Objective: one of 9 crystals of space group P4/mmm with a density of 3.4 g/cm³, to within 0.4 g/cm³. Method: PBE in the unnamed code, one candidate per run.

The following table lists the known mean atomic mass of each candidate.

```
candidate  mean atomic mass (u)
Zn4W                       89.1
TiW3C4                     80.9
Ta2B2O                     79.9
MgZrH5                     17.2
CaZrGe                     68.0
TaPTe                     113.2
Tl3MoSb2                  158.8
Ir4W                      190.5
Mg3Co2C                    33.8
```

For crystals of space group P4/mmm, a higher density is mostly found together with a higher mean atomic mass, according to earlier results. Candidates are chosen accordingly. The first calculation, for TiW3C4, yields 12.9 g/cm³. Since the result is too high, the next candidate has a lower mean atomic mass. MgZrH5, with 17.2 u, gives 3.7 g/cm³. This crystal meets the criterion. The search ends after two runs.